Finding the pressure that gives Co2NiRuSi8 (C2/m) the wanted density

I wanted to find the pressure at which Co2NiRuSi8 (C2/m) had a density of 5.49 g/cm³, to within 0.02 g/cm³, and ran PBEsol calculations in CP2K to find it. Only the settings 0, 3, 6, 9 and 12 GPa were available for runs, so I could not check anything in between.

The first run, at 0 GPa, gave 5.25 g/cm³. With the result too low, I used the fact that pressure raises the density to pick the side of the next step. 6 GPa gave 5.41 g/cm³. Drawing a straight line through the last two results put the target at roughly 9.0 GPa, so I ran the closest available setting, 9 GPa. It gave 5.48 g/cm³. This was within tolerance. The run at 9 GPa gave 5.48 g/cm³, close enough to 5.49 g/cm³, and the search took three runs.